Calculations in VASP 6.6.1 with PBE are used here. They should find the shear strain between [100] and [010] at which ZrTi2NiSi4 (Pm) reaches a mean nearest-neighbour distance of 2.449 Å, within 0.001 Å. For this search, the available settings are 0, +1.5, +3 and +4.5 %. Values in between cannot be calculated.

The first run, at 0 %, gives 2.469 Å. Because the first run sat at the end of the range and came out too high, only one side can be searched. +1.5 % is tried next. It yields 2.462 Å.

Draw a straight line through the last two results. It hits the target at about +4.3 %. We run the nearest setting, +4.5 %, and get 2.449 Å. That is close enough to 2.449 Å. The search stops after three runs.